## Search over share of N replaced by P for a target mean nearest-neighbour distance of BN (single layer)

This section records a search for the share of N replaced by P at which the mean nearest-neighbour distance of BN (single layer) equals 1.847 Å to within 0.020 Å. All runs used PBE in CP2K 2026.2. The answer has to come from runs at 0, 33.3, 66.7 and 100 %, as I cannot run at any other setting.

I started at 66.7 %, which gives 1.598 Å.

Too low, but from one run alone I could not tell which way to move. A second run at 100 % gives 1.853 Å.

The result meets the target of 1.847 Å within the tolerance, so the search ends after two runs.